Using HSE06@PBE in GPAW, we seek the pressure for which the minimum direct gap of Cs2Ge2Br3Cl3 (Cm) comes to 0.9 eV, allowing a tolerance of 0.1 eV. Before these calculations, the structures had been relaxed with PBEsol. Only the settings 0, 0.5, 1 and 2 GPa were available for the calculations, and any answer must be drawn from them.

We begin at 0 GPa, which yields 1.3 eV.

With the first run at a limit of the range and its value too high, the search could move in one direction only. It turned next to 1 GPa, and the result was 0.9 eV. The value is therefore acceptable, and the search concludes after two runs in total.